# Pb2SO5 (C2/m): density against strain along [010] under uniaxial stress

We look for the strain along [010] under uniaxial stress that brings the density of Pb2SO5 (C2/m) to 6.621 g/cm³. A deviation of 0.007 g/cm³ is allowed. The method is PBE, in the unnamed plane-wave code. Runs are possible only at -3, -2, -1 and 0 %.

At 0 %, the first run gives 6.566 g/cm³. So far the value is too low. Since stretching a crystal usually lowers its density, we move to -2 %. The result is 6.641 g/cm³.

Draw a straight line through the last two results. It meets the target near -1.5 %. So the next run is at -1 %, which gives 6.604 g/cm³. The search ends without a match. 6.621 g/cm³ falls between the results of the neighbouring settings -2 % and -1 %, but neither is within the tolerance. The closest is -1 %, at 6.604 g/cm³. Interpolating in a straight line gives about -1.5 %.